# Finding the strain along [0001] under uniaxial stress that gives GaN (wurtzite) a chosen density

This search looks for the strain along [0001] under uniaxial stress that gives GaN (wurtzite) a density of 5.987 g/cm³. The tolerance is 0.008 g/cm³. Each run uses PBE in VASP. The search is limited to -2, -1, 0, +1 and +2 %. Runs cannot be made at any other setting.

First run: at -1 %, the value is 5.947 g/cm³. The value so far is too low. It is known that stretching a crystal usually lowers its density. The next setting is therefore -2 %. It gives 5.983 g/cm³. This is within the tolerance. The search ends.